# The strain along [001] under uniaxial stress that gives SnSb (rock salt) a chosen Fermi velocity

At what strain along [001] under uniaxial stress does the Fermi velocity of SnSb (rock salt) come to 13.623 ×10⁵ m/s, within a tolerance of 0.010 ×10⁵ m/s? Calculations with LDA in Quantum ESPRESSO 7.5 are used to find out. For this question the available runs cover -1, -0.5, 0, +0.5 and +1 % only.

A first calculation at -1 % returns 13.820 ×10⁵ m/s.

Too high at the extreme setting, so the next run moves inward. At -0.5 % the result is 13.813 ×10⁵ m/s.

Since the target has not yet been reached, the search continues in the same direction to 0 %, where the result is 13.793 ×10⁵ m/s.

Still short of the target after a step in the right direction, the next run goes on to +0.5 % and gives 13.718 ×10⁵ m/s.

A straight line through the last two runs reaches the target at about +1.13 %. The nearest available setting is +1 %, which gives 13.629 ×10⁵ m/s.

The result lies within the allowed deviation from the target, so the search ends after five runs.